Among 8 crystals of space group P-43m that contain sulfur, I searched for the one whose electronic permittivity is 6.8, with a tolerance of 0.1. I calculated the electronic permittivity for each candidate in turn using PBEsol in VASP 6.6.1. From earlier calculations, I already knew the band gap of each candidate. These values are listed here:

| candidate | band gap (eV) |
|---|---|
| TaCu3S4 | 1.9 |
| Be3HgS4 | 2.3 |
| K5Na3S4 | 2.3 |
| VCu3S4 | 1.0 |
| Be4S3O | 2.3 |
| K7LiS4 | 2.3 |
| K3Na5S4 | 2.3 |
| NbCu3S4 | 1.7 |

For crystals of space group P-43m that contain sulfur, earlier results suggest that the electronic permittivity is mostly lower when the band gap is larger. I used this rule to pick candidates.

I began the search with Be4S3O and obtained 5.3.

Since the result was below the target, I moved to a smaller band gap and tried TaCu3S4 (1.9 eV), which gave 6.4.

A linear estimate from the last two results pointed to a band gap of about 1.8 eV. I picked NbCu3S4, with 1.7 eV, as the closest remaining crystal and obtained 6.7.

This crystal is the one I was looking for, so the search ended there.